# Adjusting thickness of a film with (111) faces to reach a given mean nearest-neighbour distance in W (bcc)

Task: find the thickness of a film with (111) faces at which the mean nearest-neighbour distance of W (bcc) reaches 2.70 Å, within 0.01 Å. Calculations with spline MEAM in LAMMPS answer this. Only the following settings are available for runs: 4.6, 10.1, 15.6 and 21.1 Å.

The first run, at 15.6 Å, gives 2.68 Å. The first value was too low. A run at 21.1 Å, made to find the direction, gives 2.70 Å. That meets the target within the tolerance. The search stops here after two runs.